Exercise: which of 14 crystals of space group P4/mmm has a maximum zone-centre phonon frequency without LO shift of 807 cm⁻¹, within 30 cm⁻¹? The maximum zone-centre phonon frequency without LO shift is calculated with MACE-MPA-0 in MACE 0.3.16, one candidate at a time.

The mean atomic mass is known in advance for each crystal. Here are the values.

| candidate | mean atomic mass (u) |
|---|---|
| Eu2ZrTiO6 | 53.90 |
| Al2Pd9Ge | 90.36 |
| KMg4As2P | 39.64 |
| LaYSc2O6 | 41.37 |
| Pb2TeS | 143.51 |
| CoPtSi4 | 61.06 |
| Ca2CuSbO4 | 41.18 |
| AlInAu6 | 165.45 |
| LiBi | 107.96 |
| TiAl2BiO6 | 40.68 |
| ZnGa2GeO6 | 37.34 |
| RbScHf2O6 | 58.34 |
| PbSnS2 | 97.51 |
| GaInTe2 | 109.94 |

Among crystals of space group P4/mmm, a higher mean atomic mass mostly goes with a lower maximum zone-centre phonon frequency without LO shift. This is known from earlier results, and it guides our choice.

First we calculate TiAl2BiO6. This gives 854 cm⁻¹. The value is above the target. The next candidate should have a higher mean atomic mass. We take Eu2ZrTiO6, whose mean atomic mass is 53.90 u. The result is 710 cm⁻¹. Fit a straight line to the last two results. The target then lies at a mean atomic mass of roughly 44.99 u. So we take LaYSc2O6, whose mean atomic mass is 41.37 u. It gives 803 cm⁻¹. This is the crystal sought. We found it after three runs.